At which strain along [001] under uniaxial stress does the volume per atom of BaMoS4 (I4_1/a) come to 27.743 Å³, within 0.010 Å³? This is determined with PET-MAD-S 1.6+D3(BJ) in UPET. Calculations are available only at -3, -2, -1 and 0 %.

The calculation at −2 % comes first and gives 27.580 Å³. The value so far is too low. Since stretching a crystal usually gives it more volume, the next setting is −1 %, which gives 27.656 Å³.

From a straight line through the last two results, the target lies at about +0.1 %. We run at 0 %, the nearest setting available, and obtain 27.739 Å³. This lies within tolerance, so the search stops after three runs.